# Selecting from films that contain selenium a crystal with a required ionisation energy

Which of 8 films that contain selenium has an ionisation energy of 4.6 eV, within 0.1 eV? To find out, the ionisation energy was calculated for one candidate after another with PBEsol in Quantum ESPRESSO.

Earlier calculations give the mean nearest-neighbour distance for every candidate, as shown in the following table.

| candidate | crystal structure | film | mean nearest-neighbour distance (Å) |
|---|---|---|---|
| Zn3Cd2SeS4(11-20) | R3m | 7.9 Å | 2.347 |
| CdHgTeSe(11-20) | – | 9 Å, Se at the surface | 2.665 |
| ZnCd2SeS2(010) | Imm2 | 6.1 Å | 2.391 |
| CdPbSe2(10-10) | P6_3mc | 3.7 Å | 2.639 |
| ZnCdSe2(11-20) | R3m | 6.2 Å | 2.451 |
| Zn5Te4Se(100) | I-4 | 18.9 Å | 2.514 |
| Pb3Te2Se(10-10) | P-3m1 | 11.6 Å | 2.999 |
| PbSe(110) | rock salt | 17.4 Å | 2.896 |

The choice of candidates was guided by earlier results for films that contain selenium, in which a larger mean nearest-neighbour distance is mostly accompanied by a lower ionisation energy.

1. The search started with ZnCd2SeS2(010), giving an ionisation energy of 5.5 eV.
2. As this is too high, a crystal with a larger mean nearest-neighbour distance was needed, and PbSe(110), at 2.896 Å, gives 4.6 eV.

This is close enough to 4.6 eV to meet the tolerance, so this crystal is the one that was wanted.